## Searching crystals of space group P6_3/mmc for a given density

Which of these 11 crystals of space group P6_3/mmc has a density of 6.980 g/cm³, within 0.300 g/cm³? The density is calculated with PBE in the unnamed code, one candidate at a time.

Below is the mean atomic mass of each candidate, known beforehand.

```
candidate  mean atomic mass (u)
ScTl3C3                   99.16
C                         12.01
InCuSe2                   84.08
ScAl3C3                   23.13
ZnPb3                    171.74
La2Ge                    116.82
Mg3Al                     24.97
TaC                       96.48
LiYTa                     92.27
Ti3C2                     33.52
Na2Se                     41.65
```

The choice here is guided by earlier results for crystals of space group P6_3/mmc, where a higher mean atomic mass has mostly come with a higher density.

First up is ZnPb3, with a result of 9.971 g/cm³. To bring the value down, a crystal with a lower mean atomic mass is needed. ScTl3C3, with a mean atomic mass of 99.16 u, gives 9.329 g/cm³. Too high. Moving to a lower mean atomic mass, the next choice is InCuSe2 (84.08 u), which yields 5.062 g/cm³. A linear estimate from the last two results points to a mean atomic mass of about 90.86 u. LiYTa, at 92.27 u, is the nearest of those left, and its result is 7.248 g/cm³. So this is the crystal in question, and the search stops after four runs.